# Share of Sb replaced by As required for a target lattice parameter b in GaIn5Sb5P (Cm)

For GaIn5Sb5P (Cm), the share of Sb replaced by As is varied until the lattice parameter b is within 0.01 Å of 4.30 Å. The runs use SevenNet-l3i5 in SevenNet. The available settings are limited to 0, 20, 60, 80 and 100 %.

A first run at 20 % yields 4.50 Å. A second run at 80 % is needed to establish the direction, since the first value is too high. It gives 4.34 Å.

Fitting a straight line to the last two results puts the target near 95 %. The run is made at 100 %, the nearest available setting, giving 4.30 Å. This meets the target within the tolerance. The search ends after three runs.